Goal: find which of 13 crystals that contain zirconium has a volume per atom of 21.0 Å³, within 0.4 Å³. Candidates are calculated one at a time with PET-OMat-S in UPET.

The mean atomic mass is available for all candidates:

| candidate | mean atomic mass (u) |
|---|---|
| ZrHfTi2Si4 (Pm) | 59.7 |
| Mg2ZrTiS6 (R3) | 38.0 |
| ZrTiO4 (I4_1/a) | 33.8 |
| Ba4CaZr5O15 (Cmmm) | 51.4 |
| PbZrO3 (Amm2) | 69.3 |
| MgZrTlAg (F-43m) | 106.9 |
| RbZr2FeO6 (Amm2) | 42.0 |
| ZrRuAs (P-62m) | 89.1 |
| BaZrAl4Au4 (P4mm) | 112.4 |
| ZrVN2 (Pmm2) | 42.5 |
| Zr2NbN3 (Immm) | 52.9 |
| ZrTiAs2 (P-6m2) | 72.2 |
| Zr3ZnN (Cmcm) | 70.6 |

In earlier results for crystals that contain zirconium, the volume per atom is mostly larger where the mean atomic mass is higher. This is used to pick candidates.

1. Starting with ZrRuAs, we obtain a volume per atom of 16.6 Å³.
2. The value falls short, so we choose a higher mean atomic mass. BaZrAl4Au4, with 112.4 u, gives 20.8 Å³.

With the target, 21.0 Å³, met, this is the crystal sought. The search ends after two runs.